Here the goal is a formation energy of -1.28 eV/atom, to within 0.05 eV/atom, and the candidates are 17 crystals of space group P-6m2. Using SevenNet-l3i5 in SevenNet 0.13.0, we calculate them one at a time.

Previous calculations provide a starting point: the mean nearest-neighbour distance of each candidate, shown here.

```
candidate  mean nearest-neighbour distance (Å)
Cd3AsP                                    2.61
Mg14ZnSb                                  3.11
NbAlWC                                    2.32
Na2LiAsO4                                 1.97
MgCo4Ge                                   2.39
TaNbCo6                                   2.49
Cu6PtRh                                   2.60
Zr2TaC3                                   2.22
Sc2TlAs2P                                 2.55
TaMnFe4                                   2.46
Al2Co3Ru3                                 2.59
LuYIr6B3C                                 2.36
CrNi3                                     2.49
TaNbN2                                    2.24
Cu3SeS2                                   2.26
EuAl9CoPd                                 2.55
LuY2ScO6                                  2.15
```

Among crystals of space group P-6m2, a larger mean nearest-neighbour distance has mostly gone together with a higher formation energy in earlier results. That helps decide which candidate to try.

Cd3AsP goes first, and its formation energy comes out at -0.01 eV/atom. The result is above the target, so we turn to a crystal with a smaller mean nearest-neighbour distance, namely TaNbN2 (2.24 Å), which gives -1.15 eV/atom. On a straight line through the last two results, the target falls at a mean nearest-neighbour distance of about 2.20 Å. So we try Zr2TaC3, the closest one left at 2.22 Å, and get -0.55 eV/atom. Contrary to the rule of thumb, Zr2TaC3 takes us further from the target. The mean nearest-neighbour distance is clearly not the whole story, but the search continues. Since the value exceeds the target, Na2LiAsO4 follows, with a smaller mean nearest-neighbour distance (1.97 Å) and a result of -1.28 eV/atom. So this is the crystal we set out to find, and it took four runs to get there.